At which share of Ga replaced by In does the lattice parameter b of AlGa3Sb4 (Cm) come to 4.5395 Å, within 0.0100 Å? Calculations with PBE in the unnamed plane-wave code answer this. Runs are available only at the following settings: 0, 33.3, 66.7 and 100 %.

At 0 %, the starting point, the result is 4.4024 Å. Since the first value, taken at one end of the available settings, was too low, the remaining candidates all lie on a single side. Next comes 33.3 %, and it gives 4.4693 Å. A linear estimate based on the last two runs suggests 68 %. Since 66.7 % is the nearest setting available, that is where the next run goes. It gives 4.5406 Å. That falls within the tolerance, which completes the search in three runs.

All runs from this section are collected below, in the order in which they were made.

```
share replaced (%),b (Å)
0,4.4024
33.3,4.4693
66.7,4.5406
```